## Selecting a crystal by formation energy from crystals that contain zirconium

This search looks for a crystal with a formation energy of -2.577 eV/atom, within 0.100 eV/atom, among 11 crystals that contain zirconium. Each candidate in turn gets a PBEsol calculation in the unnamed plane-wave code.

The following table gives the mean atomic mass of the candidates, known before the search.

| candidate | mean atomic mass (u) |
|---|---|
| Ca2ZrHfO6 (Fm-3m) | 45 |
| ZrGa2 (Cmcm) | 77 |
| Zr2TiSiO8 (Cmm2) | 32 |
| SrSc2ZrO6 (R32) | 36 |
| ZrTaC2 (C2/m) | 74 |
| ZrGeO4 (C2/m) | 38 |
| Zr3TiPt4Si4 (Pm) | 101 |
| BaZr2PbO6 (I-42m) | 62 |
| ZrSO (P4/nmm) | 46 |
| SrSc2ZrO6 (Pmc2_1) | 36 |
| ZrTiW2N2 (Amm2) | 89 |

The search draws on earlier results for crystals that contain zirconium, which show that a higher mean atomic mass mostly comes with a higher formation energy.

The search begins with Zr2TiSiO8. Its formation energy comes out at -3.109 eV/atom. Too low, so we turn to ZrSO, whose mean atomic mass of 46 u is higher. It gives -2.626 eV/atom. This crystal matches the target of -2.577 eV/atom, so no further candidate is needed.